CuPdSi4 (R-3m): the share of Si replaced by Ge is sought at which the mean nearest-neighbour distance equals 2.510 Å within 0.002 Å. Runs use PBE in the unnamed code. The available settings are limited to 0, 25, 50, 75 and 100 %.

First run, at 50 %: 2.506 Å. Too low. With one run the direction is unknown, so a second run is made at 100 %: 2.571 Å. Since the target falls between the results at 50 % and 100 %, the next run is at 75 %. It gives 2.510 Å. This is within tolerance. The search ends.